Selecting a crystal from crystals that contain arsenic by its shear modulus

The question is which of 10 crystals that contain arsenic has a shear modulus within 1 GPa of 24 GPa. Calculations with PET-OMAD-S in UPET 0.3.1 are made for one candidate after another. Earlier calculations give the formation energy of every candidate. These values are collected in the table below.

| candidate | formation energy (eV/atom) |
|---|---|
| Ga5AsP4 (Cm) | -0.382 |
| CuAgAs2S2 (Pmn2_1) | -0.111 |
| In6Sb4AsP (P3m1) | -0.083 |
| AlIn4BAs6 (P3m1) | -0.018 |
| Mg2ZnAsP (P3m1) | -0.496 |
| Al3SbAsP (Imm2) | -0.335 |
| GaAs (zinc blende) | -0.311 |
| Ga2In5SbAs6 (R3m) | -0.174 |
| GaInAsN (I2_12_12_1) | -0.130 |
| AlIn5As3P3 (Cm) | -0.244 |

Earlier results for crystals that contain arsenic point to a relation between formation energy and shear modulus. A higher formation energy mostly comes with a lower shear modulus. The search is guided by this relation.

The search starts with AlIn5As3P3, which gives 29 GPa. Since the result is too high, Ga2In5SbAs6 is chosen next for its higher formation energy of -0.174 eV/atom. It yields 25 GPa. This crystal is therefore the one that was sought.